Which pressure gives Al4InSb5 (R3m) the wanted mean nearest-neighbour distance

At which pressure does the mean nearest-neighbour distance of Al4InSb5 (R3m) reach 2.636 Å, within 0.002 Å? We answer this with r2SCAN+rVV10 calculations in VASP. Only the settings 0, 1, 2 and 3 GPa are available for runs.

At 0 GPa, the first calculation yields 2.679 Å. It is known that pressure usually brings the atoms closer together. The value so far is too high, so the next run uses 1 GPa, with a result of 2.664 Å. Fitting a straight line to the last two results puts the target near 2.9 GPa. The run at 3 GPa, the nearest setting, gives 2.637 Å. This falls within the tolerance. The search is complete after three runs.

All runs from this section are collected in the following table in the order they were carried out.

```
pressure (GPa),mean nearest-neighbour distance (Å)
0,2.679
1,2.664
3,2.637
```